## Screening the density of crystals that contain selenium

To find a crystal with a density of 6.681 g/cm³ within 0.200 g/cm³ among 15 crystals that contain selenium, candidates are calculated one after another with PBEsol in VASP. Each candidate comes with a known mean atomic mass, listed here.

| candidate | mean atomic mass (u) |
|---|---|
| Ge4Se3S5 (Cm) | 57.3 |
| BaNa2SiSe4 (I-42m) | 65.9 |
| Te5Se3 (I4/mmm) | 109.4 |
| Pb8Se5S3 (Pmm2) | 134.3 |
| Hg5Te2Se3 (R3m) | 149.5 |
| Be2Cd4Te3Se3 (P3m1) | 90.6 |
| SrZnTeSe (R3m) | 89.9 |
| Pb4Se3S (Pmm2) | 137.2 |
| ZnSe (wurtzite) | 72.2 |
| Pb2SeSO6 (Pm) | 62.1 |
| Mg5Se4S (Immm) | 46.9 |
| CdAg2SiSe4 (I-42m) | 84.0 |
| CrSe (wurtzite) | 65.5 |
| Ge3Sn2Se5 (C2/m) | 85.0 |
| Ge2Sn2TeSe3 (P4/mmm) | 93.4 |

Among crystals that contain selenium, a higher mean atomic mass mostly goes with a higher density, according to earlier results. The search uses this trend to pick the next candidate.

For SrZnTeSe, the first candidate, the result is 5.619 g/cm³.

This is too low, so a crystal with a higher mean atomic mass is next: Te5Se3, with 109.4 u. It gives 6.582 g/cm³.

This is the crystal that matches 6.681 g/cm³, found after two runs.